Biaxial strain in the (010) plane required for a given volume per atom of SnSiO4 (P2_1)

This entry determines the biaxial strain in the (010) plane at which the volume per atom of SnSiO4 (P2_1) reaches 14.424 Å³, within 0.020 Å³, using PBEsol calculations in VASP. Of all possible settings, only -1.5, -1, -0.5 and 0 % are covered by calculations.

The first run, at 0 %, gives 14.694 Å³. The value so far is too high. Since stretching a crystal usually gives it more volume, the next setting is −1 %, on the side this points to. It gives 14.435 Å³. With that, the result lies within the tolerance, and the search stops after two runs.